You wanted to know which of the 9 crystals that contain indium has a formation energy of -2.66 eV/atom, within 0.10 eV/atom. Since the formation energy has to be calculated for one candidate at a time, I ran them one after another with MACE-MPA-0 in MACE 0.3.16. From earlier calculations, the mean nearest-neighbour distance of each candidate is already known, as the table below shows.

```
candidate  structure  mean nearest-neighbour distance (Å)
In3Ag5O4        C2/m                                 2.16
In3P2N            Pm                                 2.35
AlIn2As2N       P3m1                                 2.34
Zr2InCuAu       Cmmm                                 2.74
Sr2NbInO6      Fm-3m                                 2.20
ScInB2O6         R32                                 1.54
AlInCu2O4      P-3m1                                 1.92
In3Sb2As       I-4m2                                 2.78
Nb15In         Pm-3m                                 2.85
```

Since earlier results for crystals that contain indium show that a larger mean nearest-neighbour distance mostly comes with a higher formation energy, I let this guide the choice.

The search began with In3Sb2As, at -0.15 eV/atom. This was too high, which called for a smaller mean nearest-neighbour distance. I chose AlInCu2O4 at 1.92 Å, and the result was -1.64 eV/atom. To bring the value down, the next candidate needed a smaller mean nearest-neighbour distance, so I took ScInB2O6 (1.54 Å), which gave -2.70 eV/atom. That matches -2.66 eV/atom, so this crystal is the one the search was after.